**Adjusting the pressure to give Zr5Si2C3 (R-3m) a chosen lattice parameter a**

The aim is a lattice parameter a of 3.307 Å for Zr5Si2C3 (R-3m), within 0.004 Å, by changing the pressure. Each setting was calculated with r2SCAN, using the unnamed plane-wave code. One thing to be aware of is that the setting cannot be varied freely. Runs are possible at 0, 3, 6 and 12 GPa and at no other values.

A first run at 3 GPa gives 3.318 Å.

The current result is too high, and pressure usually shortens the lattice parameters. Putting those two together, the next setting to try was 6 GPa. It gave 3.299 Å. Neither 3 GPa nor 6 GPa gives a value within the tolerance, although the target of 3.307 Å lies between their results and they are adjacent settings. The closest is 6 GPa, with 3.299 Å. A linear estimate places the target at about 4.7 GPa.